Which biaxial strain in the (0001) plane brings the minimum direct gap of WTeSe (P-6m2) to 0.594 eV within 0.020 eV? Runs with PBE+D3(BJ) in VASP answer this. The search is limited to 0, +1, +2 and +3 %. Runs at other settings are not possible.

A first calculation at +2 % returns 0.495 eV.

This is too low. One run does not show which way to go, so we try +3 %. It gives 0.394 eV.

From the last two runs, a straight line hits the target at roughly +1.0 %. At +1 %, the closest setting, the result is 0.608 eV.

This lies within the tolerance of the target. The search took three runs.